Screening crystals that contain gallium for a target minimum direct gap

The task was to identify which of 16 crystals that contain gallium has a minimum direct gap of 3.696 eV within 0.100 eV. The minimum direct gap was computed successively for individual candidates with PBEsol in the unnamed plane-wave code. The candidates and their previously known mean atomic mass are as follows.

\begin{tabular}{lr}
\hline
candidate & mean atomic mass (u) \\
\hline
ZnGa2SiN4 (I-42m) & 36.1 \\
AlGaO3 (R3) & 28.9 \\
GaInS2 (Pmn2\_1) & 62.2 \\
Li2GaBO4 (C2/m) & 19.8 \\
Ga3InN4 (P3m1) & 47.5 \\
Sc2GaInN4 (P2\_1/m) & 41.3 \\
ScGa2InN4 (P3m1) & 44.4 \\
Na2GaInS4 (I-4) & 44.8 \\
Al5GaSb6 (Pmm2) & 77.9 \\
AlGaIn2As4 (P-4m2) & 78.3 \\
AlGa2N3 (Imm2) & 34.7 \\
AlGa2AsP2 (P3m1) & 50.5 \\
GaCuS2 (I-42d) & 49.3 \\
GaAlP2 (Ima2) & 39.7 \\
Zn2GaCuTe4 (I-42m) & 96.8 \\
Ga5AsP3N (Imm2) & 53.0 \\
\hline
\end{tabular}

The choice of candidates was guided by earlier results for crystals that contain gallium, in which a higher mean atomic mass mostly goes with a smaller minimum direct gap.

For ZnGa2SiN4, the first candidate, the calculation yields 2.503 eV. Since the result is too low, Li2GaBO4, whose mean atomic mass is lower at 19.8 u, was calculated next, giving 3.634 eV. This crystal thus satisfies the target of 3.696 eV within the tolerance and is the one sought.